At which strain along [001] under uniaxial stress does the minimum direct gap of H2O (P4_2nm) come to 7.58 eV, within 0.01 eV? Calculations with HSE06 in Quantum ESPRESSO are used to answer this. All structures had previously been relaxed with r2SCAN+D3(BJ). Only the following settings can be computed: 0, +1.2, +2.4 and +3.6 %.

The initial run is at 0 %. It gives 7.67 eV. The first run used the setting at one end of the range. Its value was too high. Only settings on one side are left, so +2.4 % is next. It gives 7.61 eV. The last two runs define a straight line that meets the target at about +3.6 %. Running at the nearest available setting, +3.6 %, gives 7.58 eV. This meets the target within the tolerance. The search ends after three runs.